Using VASP 6.6.1 with PBEsol, runs at several settings were made to find the biaxial strain in the (001) plane at which the in-plane stress of YSc4In3N8 (Pm) is 3.9 GPa, within 0.8 GPa. Only the settings -2, -1, +1 and +2 % were available for the runs.

A first run was made at +2 % and gave 7.8 GPa. Physics gives a clear hint here: more stretching needs more tensile stress. With the value too high, the next setting to try was +1 %, and it produced 4.0 GPa. That is within the tolerance, so this run concluded the search.